The question is which of 10 crystals of space group P3m1 that contain selenium has a volume per atom within 0.5 Å³ of 27.3 Å³. MACE-MPA-0 calculations in MACE are done for one candidate at a time.

The table lists the mean atomic mass of the candidates, which is already available.

```
candidate,mean atomic mass (u)
MgMn5Se3S3,52.7
InAgSe2,95.2
Sr3SiSe,74.0
Zn2CdSe3,80.0
Mn5PbTe5Se,99.9
Ca3SiSe,45.5
Hg5PbTe5Se,160.6
Mg3SiSe,36.0
HfSi2GeSe8,78.3
MgZnSe2,61.9
```

Among crystals of space group P3m1 that contain selenium, a higher mean atomic mass has mostly gone together with a larger volume per atom in earlier results, and the choice was made accordingly.

Sr3SiSe is calculated first. Its volume per atom is 35.3 Å³. The value is above the target, and Ca3SiSe, with a lower mean atomic mass of 45.5 u, is tried next. It gives 29.1 Å³. A straight line through the last two results puts the target at a mean atomic mass of about 37.2 u. Of the crystals left, Mg3SiSe comes nearest, at 36.0 u, and gives 22.6 Å³. Based on the results and the rule used to guide the search, the crystal sought should have a mean atomic mass between 36.0 u and 45.5 u. None of the remaining candidates falls within these limits, so the search was stopped. The nearest value came from Ca3SiSe (29.1 Å³).